# Biaxial strain in the (001) plane as a means of setting the band gap of Rb2WO4 (C2/m)

The question addressed here is what biaxial strain in the (001) plane gives Rb2WO4 (C2/m) a band gap of 4.498 eV, allowing a deviation of 0.004 eV. It is answered by calculations with PBEsol in VASP 6.6.1. The setting may take the values 0, +0.75, +1.5 and +2.25 % and no others.

The first run, at 0 %, gives 4.583 eV. The value from the first run, taken at an end of the range, was too high. Since the search cannot go further in that direction, it proceeds to +1.5 %, where the value is 4.524 eV. A straight line through the last two runs reaches the target at about +2.16 %. The nearest available setting, +2.25 %, gives 4.496 eV. The result is within the tolerance, so no further runs are needed. The search required three runs in total.